# Finding the biaxial strain in its plane that gives Bi2TeSe2 (single layer) its wanted band gap

We ask at which biaxial strain in its plane the band gap of Bi2TeSe2 (single layer) reaches 1.13 eV, within 0.01 eV, and answer this with calculations using PBE in Quantum ESPRESSO 7.5. We restrict the runs to -1.5, -0.75, 0, +0.75 and +1.5 %, and no intermediate settings are computed.

At 0 %, the first calculation yields 1.08 eV. This is too low, and a single run does not show which way to go, so a second run follows at -0.75 %. It gives 1.13 eV. The value now falls within the tolerance, which ends the search after two runs.